Here we search 12 crystals of space group I4/mmm for one whose shear modulus comes to 111.62 GPa within 7.00 GPa. Calculations with r2SCAN in the unnamed plane-wave code are run for one candidate at a time. The following table gives, for each candidate, the volume per atom found in earlier calculations.

| candidate | volume per atom (Å³) |
|---|---|
| Ti2MoCN2 | 9.812 |
| Al4Pt | 15.391 |
| YSc2N3 | 12.579 |
| MoSi2 | 13.358 |
| VSi2 | 12.550 |
| Ta2NbC3 | 11.160 |
| Al4Co2RhRu | 12.289 |
| BaCu2S2 | 19.112 |
| NbAl3 | 15.760 |
| Ba8Sb4H2O | 34.423 |
| CuPt8 | 14.914 |
| V7Co | 12.694 |

For crystals of space group I4/mmm, earlier results show that the volume per atom and the shear modulus mostly move in opposite directions, so that a larger volume per atom goes with a lower shear modulus. We used this trend to pick the next candidate.

First we calculate MoSi2, which gives 196.74 GPa. That is too high. The next candidate should have a larger volume per atom, so we choose BaCu2S2, with 19.112 Å³, and obtain 31.99 GPa. The last two results define a straight line, which meets the target at a volume per atom of about 16.331 Å³. Of the remaining candidates, NbAl3 with 15.760 Å³ is nearest to this, and it gives 115.28 GPa. This crystal fulfils the target of 111.62 GPa. It is the one we were looking for, found after three runs.